The share of K replaced by Na at which the mean nearest-neighbour distance of K (bcc) comes to 3.8216 Å, within 0.0300 Å, is sought. Calculations were performed with PBEsol in VASP. No settings other than 25, 50, 75 and 100 % were considered in the calculations.

The first run, at 100 %, gives 3.5980 Å.

A value that was too low was obtained in the first run, which used one of the two extreme settings. The remaining candidates all lay on one side, and 75 % was taken next. The result was 3.8304 Å.

This value lies within the tolerance, so the search was concluded after two runs.